# Screening crystals that contain gallium for a prescribed band gap

We search 10 crystals that contain gallium for a band gap of 0.62 eV within 0.04 eV. The band gap of each candidate is calculated separately with rev-vdW-DF2 in CP2K 2026.2. The geometries used here come from an earlier relaxation with PBE+D3(BJ).

The mean atomic mass is available for all candidates and appears in the following table.

| candidate | structure | mean atomic mass (u) |
|---|---|---|
| Ga4SeS3 | P-6m2 | 57 |
| Ga2Ag2Se3S | P3m1 | 78 |
| GaSbTe3 | R3m | 115 |
| AlGa2B3N6 | P-6 | 24 |
| Ga2SeS | R3m | 63 |
| Ga2Au2Se3S | P3m1 | 100 |
| Ga2In2TeSeS2 | P31m | 80 |
| GaSe | R3m | 74 |
| GaInS2 | R3m | 62 |
| GaSe | P-6m2 | 74 |

Earlier results are available for crystals that contain gallium. They show that the band gap mostly falls as the mean atomic mass rises, so a higher mean atomic mass points to a smaller band gap. This guides the selection. Candidate 1 is Ga2In2TeSeS2. Its band gap is 0.00 eV. This result is too low, so the next candidate should have a lower mean atomic mass. It is GaInS2, with a mean atomic mass of 62 u, and gives 0.73 eV. A straight line through the last two results puts the target at a mean atomic mass of about 65 u. Of the remaining candidates, Ga2SeS comes nearest, with 63 u. It gives 0.85 eV. The rule of thumb fails for Ga2SeS, whose result moved away from the target. The mean atomic mass does not account for everything. Since the value is too high, GaSe (R3m) is taken next for its higher mean atomic mass of 74 u. The result is 0.63 eV. This value is within the tolerance. The search ends with this crystal, after four runs.